To find the biaxial strain in the (010) plane at which the volume per atom of Hf2SiSnO8 (Cmm2) comes to 11.230 Å³, give or take 0.030 Å³, I did a series of MACE-MPA-0 runs in MACE 0.3.16. The only settings available for runs are -1.5, -0.75, 0, +0.75 and +1.5 %.

Starting at 0 %, I get 11.372 Å³.

The result so far is too high. Since stretching a crystal usually gives it more volume, I moved to -1.5 %, which gives 11.103 Å³.

By a straight line through the two latest results the target lies at about -0.79 %. At -0.75 %, the closest available, I get 11.237 Å³.

This meets the target of 11.230 Å³ within the tolerance, and I stopped after three runs.